The film height of Sc2BiSbTe2Se4 (single layer) should come to 6.836 Å, within 0.010 Å. The question is which biaxial strain in its plane achieves this, and PBEsol calculations in VASP settle it. The calculations could be run only at -2, -1, 0, +1 and +2 %.

A first run at 0 % returns 6.690 Å.
The value is too low. One run cannot tell us the direction, so we try +2 % next. The result is 6.543 Å.
The last two runs define a straight line. It hits the target at roughly -2.0 %. At -2 %, the nearest setting, the value is 6.835 Å.
This result is close enough to the target of 6.836 Å. The search is over after three runs.